Finding the biaxial strain in the (0001) plane that gives ZnSiN2 (R3m) a chosen volume per atom

For ZnSiN2 (R3m), the aim is a volume per atom of 10.532 Å³, within 0.020 Å³. The biaxial strain in the (0001) plane is varied, and each setting is calculated with PBE+D3(BJ) in Quantum ESPRESSO. The accessible settings are limited to -1.5, -0.75, 0, +0.75 and +1.5 %.

The initial run is made at -0.75 % and gives 10.402 Å³.

The value so far is too low. It is known that stretching a crystal usually gives it more volume. The next run therefore uses +0.75 %, which gives 10.640 Å³.

Drawing a straight line through the two latest points places the target near +0.07 %. The run is made at 0 %, the nearest available setting, and gives 10.521 Å³.

This lies within the tolerance of the target, and the search ends.

The complete sequence of runs is given in the table that follows.

| strain (%) | volume per atom (Å³) |
|---|---|
| -0.75 | 10.402 |
| 0.75 | 10.640 |
| 0 | 10.521 |